Which of 9 crystals of space group P6_3/mmc has a formation energy of −1.0553 eV/atom, within 0.0500 eV/atom? We calculate the formation energy one candidate at a time with r2SCAN+D3(BJ) in the unnamed plane-wave code. Known values of the mean nearest-neighbour distance, taken from earlier calculations, are given for all candidates in the table.

| candidate | mean nearest-neighbour distance (Å) |
|---|---|
| SrO | 2.4558 |
| MoS2 | 2.4004 |
| InTe | 2.8129 |
| HfP | 2.5771 |
| InSe | 2.6431 |
| GeO2 | 1.7125 |
| Ti2In | 2.7513 |
| LiCuS | 2.4006 |
| MgMoN2 | 2.1183 |

Among crystals of space group P6_3/mmc, a larger mean nearest-neighbour distance has mostly gone with a higher formation energy in earlier results, and the search uses this as a guide.

A first run on GeO2 yields −1.6176 eV/atom. Too low. Moving to a larger mean nearest-neighbour distance, we try MgMoN2 (2.1183 Å) and get −1.1345 eV/atom. Below target, so we choose a larger mean nearest-neighbour distance. MoS2 (2.4004 Å) gives −1.0667 eV/atom. With this result, the crystal that was looked for is found after three runs.